The aim of this series is to determine at which shear strain between [11-20] and [1-100] the band gap of MgTe (wurtzite) reaches 2.30 eV, within 0.01 eV. Calculations with PBEsol in the unnamed plane-wave code are used to answer this. Calculations can be carried out only at the following settings: 0, +1.5, +3 and +4.5 %.

The initial run was made at 0 % and produced 2.39 eV.

The first run used the setting at one end of the range, and its value came out too high. That leaves only the settings on one side, so +3 % is tried next. It gives 2.34 eV.

A linear estimate from the last two results places the target at about +5.4 %. The run was made at +4.5 %, the closest setting available, and yielded 2.30 eV.

This lies within the tolerance of the target, and the search is concluded after three runs.

The table below gives the complete record of runs, arranged in the order in which they were made.

| strain (%) | band gap (eV) |
|---|---|
| 0 | 2.39 |
| 3 | 2.34 |
| 4.5 | 2.30 |